Screening crystals that contain antimony for a target estimated Vickers hardness

Among 11 crystals that contain antimony, I look for one whose estimated Vickers hardness is 12.6 GPa within 0.5 GPa. Each candidate gets its own PBE calculation in VASP. Earlier calculations provide the bulk modulus for all candidates, as follows.

```
candidate           bulk modulus (GPa)
BSb (zinc blende)                98.38
B3SbAsP (P3m1)                  124.17
Ga4SbP3 (P-43m)                  65.46
In3SbAsP (Imm2)                  46.72
Al3Ga2InSb6 (P31m)               45.57
Ga2In2SbP3 (Cmm2)                57.22
GaIn3SbP3 (R3m)                  53.86
Ga4SbAsP2 (Pmm2)                 62.56
AlGaSbAs (Cm)                    54.34
B3SbP2 (Imm2)                   136.64
Al4SbAs2P (Pmm2)                 65.00
```

In earlier results for crystals that contain antimony, the estimated Vickers hardness was mostly higher when the bulk modulus was higher. This guides the search. For Ga4SbP3, the first candidate, the estimated Vickers hardness comes out as 6.5 GPa. That is too low, so I take a crystal with a higher bulk modulus next: BSb, whose bulk modulus is 98.38 GPa. It gives 12.7 GPa. This is the crystal I was looking for, so the search ends here.